### Share of Cd replaced by Hg needed for a given extinction coefficient at 193 nm in CdS (rock salt)

Which share of Cd replaced by Hg gives CdS (rock salt) an extinction coefficient at 193 nm of 1.96, to within 0.02? PBEsol runs in VASP settle this. Only the settings 0, 25, 50, 75 and 100 % are available for runs.

A first run at 50 % yields 1.76. This is too low, and one run does not show which way to go. A second run at 25 % gives 1.86. The last two runs give a linear estimate of about 0 %. At 0 %, the nearest available setting, the result is 1.95. The target 1.96 is met within the tolerance, and the search ends.